The question is which biaxial strain in the (0001) plane brings the density of GaInS2 (P-3m1) to 4.16 g/cm³, within 0.01 g/cm³. Calculations with PBE+D3 in CP2K 2026.2 answer it. Runs are possible only at -1.5, -0.75, 0 and +1.5 %.

The search starts at 0 %. The result is 4.23 g/cm³.

The value so far is too high. It is known that stretching a crystal usually lowers its density. This points to +1.5 %. The run there gave 4.16 g/cm³.

This matches the target within the tolerance. The search ends here.